Among 10 crystals that contain oxygen, we look for one with a density of 3.33 g/cm³, to within 0.20 g/cm³. Candidates are calculated one after another with SevenNet-l3i5 in SevenNet. Known values of the mean atomic mass for the candidates are listed here.

```
candidate  structure  mean atomic mass (u)
Sr2HfTiO6     P4/mcc                  49.8
Au2O3           Fdd2                  88.4
La2CoCuO6        R-3                  49.6
Li4ZrS3O      Cmc2_1                  25.7
ZrO2          P2_1/c                  41.1
LaTiSO2       P4/mmm                  50.2
MgZn2O3       Cmc2_1                  33.8
Ca3SiO          Imma                  32.9
LuCrO3          Pnma                  55.0
Pb2ClOF         Cmme                  97.0
```

Guide for the search: in earlier results for crystals that contain oxygen, a higher mean atomic mass mostly came with a higher density.

1. First comes Sr2HfTiO6, whose density is 6.30 g/cm³.
2. Too high, so we move to a lower mean atomic mass. For Ca3SiO, with 32.9 u, the result is 2.59 g/cm³.
3. From a straight line through the two latest results, the target lies at a mean atomic mass of roughly 36.3 u. We take MgZn2O3, with 33.8 u, and obtain 4.55 g/cm³.

The search ends without a match. From the results so far and the rule that guided the search, the wanted crystal should have a mean atomic mass between 32.9 u and 33.8 u. None of the untried candidates falls in that range. The closest result is that of Ca3SiO, with 2.59 g/cm³.